For NbW (Cmmm), we search for the strain along [010] under uniaxial stress that gives a volume per atom of 16.98 Å³ within 0.01 Å³, calculating each setting with PBE in the unnamed code. Keep in mind that calculations are available only at -1.5, -0.75, 0, +0.75 and +1.5 %, so the answer has to be one of these settings.

The calculation at +1.5 % comes out at 17.01 Å³. So far the result is too high. Recall that stretching a crystal usually gives it more volume. Following that, we try +0.75 % next and obtain 16.98 Å³. This meets the target of 16.98 Å³ within the tolerance, so no further runs are needed.